**A screen of crystals that contain nitrogen for a chosen elastic constant C44**

This search asks which of 11 crystals that contain nitrogen reaches an elastic constant C44 of 165.53 GPa, within 6.00 GPa. The elastic constant C44 is computed for a single candidate at each step, with BLYP in SIESTA 5.4.2.

Earlier work has given us the volume per atom for all candidates, shown in the following table.

| candidate | structure | volume per atom (Å³) |
|---|---|---|
| Mg3ZnN | Pm-3m | 16.14 |
| AlN | wurtzite | 10.95 |
| ScCu2IN2 | I-4m2 | 15.58 |
| ZrN | rock salt | 12.62 |
| TiN | rock salt | 9.98 |
| NbN | rock salt | 11.31 |
| Si3N4 | P6_3/m | 10.96 |
| MgZrN2 | P3m1 | 13.38 |
| MgTiN2 | P3m1 | 11.50 |
| ScN | rock salt | 11.87 |
| AlB2PN2 | P3m1 | 10.12 |

In earlier results for crystals that contain nitrogen, volume per atom and elastic constant C44 mostly move in opposite directions: a larger volume per atom tends to mean a lower elastic constant C44.

Our first calculation is for Si3N4, and it gives an elastic constant C44 of 104.16 GPa. That is too low, so the next candidate should have a smaller volume per atom: TiN, with 9.98 Å³. It gives 160.81 GPa. This is close enough, so the search ends with this crystal after two runs.